Searching films with (001) faces for a target maximum atomic spin moment

Which of 13 films with (001) faces has a maximum atomic spin moment of 3.641 μB, within 0.100 μB? The maximum atomic spin moment is calculated for one candidate at a time. The calculations use PBEsol in SIESTA. The crystal structures were relaxed beforehand with PBE.

Each candidate's density of states near the Fermi level comes from an earlier calculation. The table gathers these values.

| candidate | crystal structure | film | DOS within 0.2 eV of the Fermi level (states/eV per atom) |
|---|---|---|---|
| Cr3Se4(001) | C2/m | 17.2 Å | 0.37 |
| MnSi(001) | P2_13 | 9.0 Å | 0.57 |
| FeGe(001) | P2_13 | 7.0 Å | 0.80 |
| Mn3Ni2O5(001) | – | 11 Å, Ni at the surface | 0.78 |
| Ni(001) | fcc | 7.0 Å | 1.87 |
| FeCoMo(001) | – | 12 Å, Mo at the surface | 1.16 |
| Ni3Pd2(001) | Immm | 6.8 Å | 1.82 |
| CoSe2(001) | Pa-3 | 8.8 Å | 0.52 |
| AlCo2Ni2Pt(001) | – | 13 Å, Al at the surface | 1.16 |
| MnGe(001) | P2_13 | 4.8 Å | 0.70 |
| Mn3Co2O5(001) | – | 11 Å, Co at the surface | 0.72 |
| Ni2Cu3(001) | Immm | 19.0 Å | 1.05 |
| CoNiPt(001) | – | 13 Å, Pt at the surface | 1.27 |

The choice is guided by earlier results. In films with (001) faces, the density of states near the Fermi level and the maximum atomic spin moment mostly move in opposite directions. A higher density of states near the Fermi level points to a smaller maximum atomic spin moment.

The search begins with CoNiPt(001). The maximum atomic spin moment is 1.904 μB.

That is too low. So the next crystal should have a lower density of states near the Fermi level. The choice is MnGe(001), with a density of states near the Fermi level of 0.70 states/eV per atom. It gives 2.894 μB.

The value is too low. The next crystal, Cr3Se4(001), has a lower density of states near the Fermi level: 0.37 states/eV per atom. It gives 3.619 μB.

This is the crystal we were looking for.